Search over shear strain between [001] and [110] for a given minimum direct gap of GaAs (zinc blende)

For GaAs (zinc blende), the shear strain between [001] and [110] is varied until the minimum direct gap is within 0.001 eV of 0.187 eV. The runs use PBEsol in Elk. The crystal structures were relaxed with HSE06 before these calculations. The available settings are limited to 0, +2.25, +4.5 and +6.75 %.

At 0 %, the first calculation gives 0.333 eV. The first run used the setting at one end of the range. Its value was too high. Only settings on one side are left, so +2.25 % is next. It gives 0.251 eV.

The last two runs define a straight line that meets the target at about +4.0 %. Running at the nearest available setting, +4.5 %, gives 0.187 eV. The result lies close enough to the target of 0.187 eV, so no further run is needed.

All runs are summarised below in order of execution.

```
strain (%)  minimum direct gap (eV)
0                             0.333
2.25                          0.251
4.5                           0.187
```